Reaching a set in-plane stress in ScAlO3 (Pnma) by varying the biaxial strain in the (010) plane

Goal: find the biaxial strain in the (010) plane at which ScAlO3 (Pnma) has an in-plane stress of -7.0 GPa (±0.6 GPa). All runs used rigid-ion Morse in LAMMPS. Runs are only available at -1.5, -0.75, +0.75 and +1.5 %.

First run at -0.75 %, result -3.3 GPa.
Since more stretching needs more tensile stress and the value so far is too high, -1.5 % is the next setting to try. It gives -6.7 GPa.
That meets the target of -7.0 GPa within the tolerance, so no further runs are needed.